# Looking for the right density of states near the Fermi level among crystals that contain tungsten

Out of 11 crystals that contain tungsten, which one comes to a density of states near the Fermi level of 0.9 states/eV per atom, within 0.1 states/eV per atom? We check the candidates one after another with r2SCAN in GPAW. These calculations start from structures that had already been relaxed with another method, PBEsol.

The mean atomic mass of every candidate is already known:

```
candidate           mean atomic mass (u)
NbW3 (Cu3Au type)                    161
WN (WC type)                          99
WMoSi3Ge (Cm)                         73
WGe (Pmma)                           128
TaWSi2Ge2 (P4/mmm)                    94
WSiC2 (R3m)                           59
HfW (CsCl type)                      181
WP (zinc blende)                     107
TaNbW2 (Pmmm)                        160
WMoC2 (P6_3/mmc)                      76
W7Mo (P-4m2)                         173
```

The choice is guided by a pattern seen earlier in crystals that contain tungsten. Those whose mean atomic mass is higher mostly have a higher density of states near the Fermi level.

The search begins with HfW, giving 1.5 states/eV per atom. The result is above the target, so we turn to a crystal with a lower mean atomic mass, namely WGe (128 u), which gives 0.9 states/eV per atom. That matches the target of 0.9 states/eV per atom, so this crystal is the one the search was after.